Here 12 crystals that contain titanium are checked one at a time for an effective electron mass of 0.91 mₑ, to within 0.06 mₑ, using PBE in GPAW 26.7.0. Relaxation of the structures was done separately, with PBEsol. Here is the band gap of each candidate, from earlier calculations.

```
candidate          band gap (eV)
TiSiO4 (Pmn2_1)             1.71
BaSrHfTiO6 (Pmm2)           2.56
TiGe2SnO6 (P4mm)            1.16
HfTiPb2O6 (Fm-3m)           2.42
Mg2ZrTiO6 (P4mm)            2.96
Ba2ZrTiO6 (Fm-3m)           2.39
TiSiO4 (P321)               3.45
Ti2ZnCdO6 (R3)              3.13
ZrTiGe2O6 (Fm-3m)           1.70
BaTi2SnO6 (Imm2)            1.39
TiO2 (Fd-3m)                3.19
SrTi2SnO6 (Amm2)            1.65
```

The choice is guided by earlier results for crystals that contain titanium. There, crystals with a larger band gap mostly had a larger effective electron mass.

1. Candidate one is TiSiO4 (Pmn2_1), which gives 1.17 mₑ.
2. The result is too high. We move to BaTi2SnO6, whose band gap is smaller at 1.39 eV, and get 0.90 mₑ.

This is the one. No further candidates are needed.